Finding the biaxial strain in the (001) plane that gives Ti2Ag (I4/mmm) a desired Drude plasma energy

We want to find the biaxial strain in the (001) plane at which Ti2Ag (I4/mmm) has a Drude plasma energy of 3.672 eV, to within 0.020 eV, using r2SCAN calculations in the unnamed code. Calculations are available only at the following settings: -1.5, 0, +1.5 and +3 %.

A first calculation at 0 % yields 3.955 eV.

The value is too high, and the direction to move is not yet known, so a second run follows at +1.5 %. It yields 3.826 eV.

From a linear estimate based on the last two runs, the target should be reached near +3.3 %. The closest setting we can use is +3 %, and it yields 3.660 eV.

This is close enough to 3.672 eV to end the search, which took three runs in total.